**Density of TiO2 (I4_1/amd) as a function of biaxial strain in the (001) plane**

We want the biaxial strain in the (001) plane that brings the density of TiO2 (I4_1/amd) to 3.834 g/cm³. A deviation of up to 0.009 g/cm³ is accepted. The runs use Buckingham, in LAMMPS. Bear in mind that the runs are limited to -1, 0, +1 and +2 %.

Run one, at 0 %, returns 3.900 g/cm³. So far the value is too high. Since stretching a crystal usually lowers its density, the search moves to +1 %. The result is 3.858 g/cm³. Fit a straight line to the last two points. It meets the target at about +1.6 %. So the next run is at +2 %, the nearest setting, and gives 3.814 g/cm³. No setting meets the target. The settings +1 % and +2 % are neighbours, and 3.834 g/cm³ falls between their results. Both miss the tolerance. The nearer is +2 %, with 3.814 g/cm³. Linear interpolation puts the target at roughly +1.5 %.